# Mean nearest-neighbour distance of HfSeS (P2/m) as a function of strain along [001] under uniaxial stress

At which strain along [001] under uniaxial stress does HfSeS (P2/m) attain a mean nearest-neighbour distance of 2.5873 Å, to within 0.0006 Å? This was determined from rev-vdW-DF2 calculations performed with CP2K 2026.2. Calculations are available only at the following settings: -1, -0.5, 0, +0.5 and +1 %.

We began at 0 %, which yields 2.5907 Å.

It is known that stretching a crystal usually moves its atoms apart. As the value so far was too high, the search moved to −1 %, where the result was 2.5834 Å.

The straight line through the last two points meets the target at roughly −0.47 %. We therefore ran −0.5 %, the nearest available setting, and obtained 2.5870 Å.

The tolerance is thus satisfied, and the search terminates after three runs.

All of the calculations discussed in this section are listed below in the order of execution.

```
strain (%)  mean nearest-neighbour distance (Å)
0                                        2.5907
−1                                       2.5834
−0.5                                     2.5870
```